Among 10 crystals that contain palladium, we seek a crystal whose elastic constant C13 equals 111 GPa to within 5 GPa. Candidates are calculated one after the other with PBEsol, using SIESTA.

The formation energy of each candidate is known from earlier calculations and is listed in the following table.

```json
[
  {"candidate": "BaLiPdH3", "structure": "P6_3/mmc", "formation energy (eV/atom)": -0.59},
  {"candidate": "Pd3Bi2Te2", "structure": "R-3m", "formation energy (eV/atom)": -0.26},
  {"candidate": "ZnPdPb2O6", "structure": "R3", "formation energy (eV/atom)": -0.91},
  {"candidate": "K2PdF4", "structure": "P4/mmm", "formation energy (eV/atom)": -2.30},
  {"candidate": "PdTe", "structure": "NiAs type", "formation energy (eV/atom)": -0.35},
  {"candidate": "Au3Pd4Sn2", "structure": "P-3m1", "formation energy (eV/atom)": 0.09},
  {"candidate": "CoPdSeO", "structure": "R3m", "formation energy (eV/atom)": -0.37},
  {"candidate": "AgPd2Sn", "structure": "P4/mmm", "formation energy (eV/atom)": -0.31},
  {"candidate": "Li2Zn4PdPt", "structure": "R-3m", "formation energy (eV/atom)": -0.54},
  {"candidate": "NiPdBi2", "structure": "P-3m1", "formation energy (eV/atom)": -0.07}
]
```

Among crystals that contain palladium, a higher formation energy has mostly gone with a higher elastic constant C13 in earlier results, and the choice is made accordingly.

Pd3Bi2Te2 is calculated first and gives 72 GPa. Too low a result calls for a higher formation energy. The candidate Au3Pd4Sn2, at 0.09 eV/atom, gives 114 GPa. The crystal sought has thereby been found, after two runs in total.